Finding the share of Te replaced by S that gives Sc4Te5Se (single layer) a target formation energy

At which share of Te replaced by S does the formation energy of Sc4Te5Se (single layer) reach -1.179 eV/atom, within 0.020 eV/atom? Calculations with PBE in the unnamed plane-wave code answer this. We are restricted to runs at 0, 20, 60, 80 and 100 %.

A first run is made at 0 %, and it gives -1.137 eV/atom. Next comes 60 %, which gives -1.453 eV/atom. It is chosen because the first run, made at the extreme setting, gave a value that was too high, so only settings on the opposite side are left to try. The target is bracketed by the runs at 0 % and 60 %. We therefore calculate at 20 %, between these settings, and get -1.241 eV/atom. No setting meets the target. The target of -1.179 eV/atom falls between the results for 0 % and 20 %, two neighbouring settings, yet both miss it by more than the tolerance. The nearest result comes from 0 %, at -1.137 eV/atom, and a straight line between the two gives roughly 8 %.